The goal is the biaxial strain in the (001) plane at which Zn3SeS2 (I-4m2) has a mean nearest-neighbour distance of 2.3502 Å, to within 0.0005 Å. Each run uses r2SCAN in GPAW. Only -1.5, -1, -0.5 and 0 % are open to calculation.

We start at 0 % and get 2.3534 Å. Current value: too high. Because stretching a crystal usually moves its atoms apart, we move to −1 %. Result: 2.3468 Å.

A straight line through the last two runs reaches the target near −0.48 %. The nearest available setting is −0.5 %, which gives 2.3501 Å. This meets the target, 2.3502 Å, within the tolerance. The search took three runs.